## Finding a crystal with a wanted maximum zone-centre phonon frequency without LO shift among crystals of space group Pm

Which of 10 crystals of space group Pm has a maximum zone-centre phonon frequency without LO shift of 236.40 cm⁻¹, within 6.00 cm⁻¹? We compute the maximum zone-centre phonon frequency without LO shift one candidate at a time with SevenNet-l3i5 in SevenNet.

Listed below is the mean atomic mass of each candidate, already known:

<table>
<tr><th>candidate</th><th>mean atomic mass (u)</th></tr>
<tr><td>Cu4AgIr</td><td>92.4</td></tr>
<tr><td>HfTiNb3Ru5</td><td>101.0</td></tr>
<tr><td>Mg3CdCu2Te6</td><td>89.8</td></tr>
<tr><td>Cu4AgPt</td><td>92.9</td></tr>
<tr><td>WSnO5</td><td>54.6</td></tr>
<tr><td>CoPdPt2Si4</td><td>83.5</td></tr>
<tr><td>Co2Pd2Si3Ge</td><td>60.9</td></tr>
<tr><td>TiCo3Ru3Mo</td><td>78.0</td></tr>
<tr><td>PdPt3Si2Ge2</td><td>111.6</td></tr>
<tr><td>TiNiMo2Ge8</td><td>73.3</td></tr>
</table>

Earlier results show that, for crystals of space group Pm, the maximum zone-centre phonon frequency without LO shift is mostly lower when the mean atomic mass is higher. This guides which candidate comes next.

We start with Mg3CdCu2Te6, which gives 246.46 cm⁻¹. Above the target, hence Cu4AgIr next, whose mean atomic mass of 92.4 u is higher. Result: 236.26 cm⁻¹. The result is within tolerance, so this is the crystal sought, and the search ends after two runs.